# Share of Ca replaced by Ba and the Poisson's ratio of CaS (rock salt)

The task is to find the share of Ca replaced by Ba that brings the Poisson's ratio of CaS (rock salt) to 0.261. A deviation of up to 0.002 is accepted. We use PBEsol in VASP. We can compute results at 0, 25, 50, 75 and 100 %, and at no other setting.

The search begins at 50 %, with a result of 0.254.

This value is too low. With only one run, the direction is open. A second run at 100 % gives 0.265.

The last two runs suggest, on a straight line, about 82 %. So the next run is at 75 %, the nearest setting. It gives 0.261.

The result lies within the tolerance. No further runs are needed.

The table shows the full set of runs in their original order.

```
share replaced (%)  Poisson's ratio
50                            0.254
100                           0.265
75                            0.261
```